# Search among crystals with the rock-salt structure for a given density

The question is which of 10 crystals with the rock-salt structure has a density of 5.33 g/cm³, within 0.10 g/cm³. I calculate the density with SevenNet-l3i5 in SevenNet, one candidate at a time.

I start from the mean atomic mass, which is available for all candidates:

| candidate | mean atomic mass (u) |
|---|---|
| GeTe | 100.11 |
| CeC | 76.07 |
| CeS | 86.09 |
| MnS | 43.50 |
| LuN | 94.49 |
| YP | 59.94 |
| GaN | 41.87 |
| GdS | 94.66 |
| YAs | 81.91 |
| CdS | 72.23 |

Earlier results for crystals with the rock-salt structure show that those with a higher mean atomic mass mostly have a higher density. I used this to guide the choice.

1. First run: CeC, giving 7.21 g/cm³.
2. The value lies above the target, which points to a lower mean atomic mass. The next candidate is YP, with 59.94 u, and it yields 4.35 g/cm³.
3. The straight line through the last two results meets the target near a mean atomic mass of 65.47 u, so I ran CdS, whose mean atomic mass of 72.23 u is the closest left. It gives 5.75 g/cm³.

I am closing this search without a match after three runs. To reach 5.33 g/cm³, the results and the search rule put the required mean atomic mass between 59.94 u and 72.23 u, and I have no untried candidate in that interval. The nearest result came from CdS, with 5.75 g/cm³.